We search 9 crystals of space group R-3c that contain oxygen for a lattice parameter a of 5.789 Å, within 0.020 Å, calculating one candidate at a time with HSE06 in the unnamed plane-wave code. Here is the mean atomic mass for all the candidates, known before we begin:

```
candidate  mean atomic mass (u)
In2O3                      55.5
SrSnO3                     50.9
SrHfO3                     62.8
LuGaO3                     58.5
SeO3                       31.7
Gd2O3                      72.5
ScGaO3                     32.5
LaGaO3                     51.3
YGaO3                      41.3
```

We lean on a trend from earlier results. In crystals of space group R-3c that contain oxygen, the ones with a higher mean atomic mass mostly show a larger lattice parameter a, and that tells us where to look.

We start with In2O3, and its lattice parameter a comes out at 5.492 Å. That lands too low. We choose SrHfO3, which has a higher mean atomic mass of 62.8 u, and get 5.797 Å. This crystal fits 5.789 Å, and the search ends here after two runs.